### Which of the crystals of space group R-3c has the volume per atom we need

Out of 12 crystals of space group R-3c, we want the one with a volume per atom of 12.121 Å³ within 0.500 Å³. The volume per atom comes from LDA calculations in GPAW 26.7.0, done candidate by candidate.

We have the mean atomic mass for all candidates in hand. Here it is.

| candidate | mean atomic mass (u) |
|---|---|
| NaPO3 | 20.4 |
| LaCoO3 | 49.2 |
| CdCS3 | 44.1 |
| CdCO3 | 34.5 |
| YAlO3 | 32.8 |
| MgGeO3 | 29.0 |
| Ag2Cl3 | 64.4 |
| AlGaO3 | 28.9 |
| CdSe3C | 72.3 |
| YScO3 | 36.4 |
| Cu2Cl3 | 46.7 |
| Au2Cl3 | 100.1 |

To pick candidates we lean on earlier results for crystals of space group R-3c: those with a higher mean atomic mass mostly have a larger volume per atom. The first candidate is AlGaO3. Its volume per atom comes out as 9.077 Å³. Below target, so we go to CdCS3, whose mean atomic mass is higher at 44.1 u. Result: 18.730 Å³. From the two latest results, a straight line gives a mean atomic mass of roughly 33.7 u. Among those left, CdCO3 is nearest with 34.5 u, and its result is 10.879 Å³. Drawing a straight line through the last two points, we expect the target near a mean atomic mass of 36.0 u. So we take YScO3 (36.4 u) and get 11.834 Å³. That is close enough to 12.121 Å³, and this crystal is the one we were after.